Here the share of As replaced by P is varied until the transverse speed of sound of AlGaIn2As4 (Pmm2) comes to 2.463 km/s, allowing 0.030 km/s either way. Each run is a PET-OMat-S calculation in UPET. The set of settings is fixed at 0, 25, 50, 75 and 100 %, and runs outside that set are not possible.

The first calculation is at 25 % and yields 2.610 km/s. This is too high. One run does not show which direction to move in, so the second run is at 50 %, giving 2.750 km/s. The result got further from the target, so I switched direction and tried 0 %, which gives 2.478 km/s. That counts as a match for the target, and the search is finished after three runs.